This search aims to identify, among 11 crystals of three elements, one whose mean nearest-neighbour distance equals 2.6705 Å within 0.0300 Å. The mean nearest-neighbour distance of each candidate is computed individually with r2SCAN+SOC in the unnamed plane-wave code.

The mean atomic mass is already known for each candidate and is listed in the following table.

```
candidate         structure  mean atomic mass (u)
LaIrGe               I4_1md                   135
Ga4PN3                P-43m                    44
GaAuS2                I-42d                    83
Hf2NbN                 Cmmm                   116
HfTiO4                P-4m2                    48
ZrSF2                P4/mmm                    40
NaTaO3     cubic perovskite                    50
NiTeSe                 P3m1                    88
NiIrSi2              Pmc2_1                    77
MgZnSn         half-Heusler                    69
ZnHgSe2              P6_3mc                   106
```

In earlier results for crystals of three elements, the mean nearest-neighbour distances and mean atomic masses mostly rise together: a higher mean atomic mass goes with a larger mean nearest-neighbour distance. The search draws on this.

The first calculation concerns HfTiO4. Its mean nearest-neighbour distance comes out at 1.9740 Å. As the value is too low, a candidate with a higher mean atomic mass is selected, namely LaIrGe, with 135 u. Its result is 2.6737 Å. This crystal is therefore the one sought, and the search ends here.